# In2O3 (R-3c): finding the strain along [0001] under uniaxial stress that gives the wanted minimum direct gap

We look for the strain along [0001] under uniaxial stress at which the minimum direct gap of In2O3 (R-3c) reaches 1.227 eV, within 0.008 eV, and answer this with PBEsol calculations in GPAW 26.7.0. We restrict the search to -3, -1.5, 0, +1.5 and +3 %, since the setup allows runs at these settings only.

Our first run uses 0 % and returns 1.190 eV. We are below the target, but one result cannot show the direction. A second run at -3 % gives 1.249 eV. A linear estimate from the last two runs puts the target near -1.9 %. We run the nearest available setting, -1.5 %, and get 1.226 eV. That meets the tolerance, and the search for 1.227 eV ends here.